We want the biaxial strain in the (001) plane at which the density of ZrHfO4 (P-4m2) comes to 8.07 g/cm³, give or take 0.02 g/cm³. Calculations with PBE in Quantum ESPRESSO should tell us. Keep in mind that the calculations can only be done at -1.2, 0, +1.2 and +2.4 %.

Starting point: -1.2 %, which gives 8.23 g/cm³. So far the result is too high. We know that stretching a crystal usually lowers its density, so that points to +1.2 % as the next setting. It gives 7.92 g/cm³. The straight line through the two most recent runs hits the target around 0.0 %. At 0 %, the nearest available setting, we get 8.07 g/cm³. That result is within the tolerance, which wraps up the search after three runs.